Screening crystals that contain oxygen by mean nearest-neighbour distance

We have 9 crystals that contain oxygen. We want one whose mean nearest-neighbour distance is 2.15 Å, give or take 0.01 Å. Candidates are calculated one by one with SevenNet-0 in SevenNet 0.13.0. The mean atomic mass is already known for every candidate. It is listed below.

```
candidate,structure,mean atomic mass (u)
TiIr3O8,Cmmm,62.7
Zr3SiO8,Pmmm,35.8
CdSiO3,C2/m,37.7
KNaBi2O6,R3,57.6
HfTiSi2O8,Cmmm,34.2
NaLaZr2O6,Amm2,44.0
Sc2AlGa4InO12,P1,35.1
AlGaN2O8,C2,21.1
Ba2SrTi3O9,Cm,43.3
```

Earlier results for crystals that contain oxygen show a pattern. Those with a higher mean atomic mass mostly have a larger mean nearest-neighbour distance. This guides our choice. The first candidate is CdSiO3. Its mean nearest-neighbour distance comes out at 1.82 Å. The result is below the target. We move to KNaBi2O6, with a higher mean atomic mass of 57.6 u. Its result is 2.22 Å. Too high. The next candidate should have a lower mean atomic mass. We take NaLaZr2O6 (44.0 u), which gives 2.15 Å. That matches 2.15 Å. The search ends after three runs.